Tuning the minimum direct gap of K3Sb (P6_3/mmc) by biaxial strain in the (0001) plane

Using VASP 6.6.1 with PBEsol, we change the biaxial strain in the (0001) plane for K3Sb (P6_3/mmc) until its minimum direct gap lies within 0.005 eV of 0.369 eV. Only -1, 0, +1 and +2 % are available as settings for the runs.

Starting point: +1 %, giving 0.413 eV.

Too high. With a single point the direction is unknown, so we try -1 %, which gives 0.469 eV.

A straight line through the last two runs reaches the target near +2.6 %. The nearest available setting is +2 %, which gives 0.371 eV.

The result is close enough to 0.369 eV, and the search ends here.

Below are the runs described above, in order of execution.

<table>
<tr><th>strain (%)</th><th>minimum direct gap (eV)</th></tr>
<tr><td>1</td><td>0.413</td></tr>
<tr><td>-1</td><td>0.469</td></tr>
<tr><td>2</td><td>0.371</td></tr>
</table>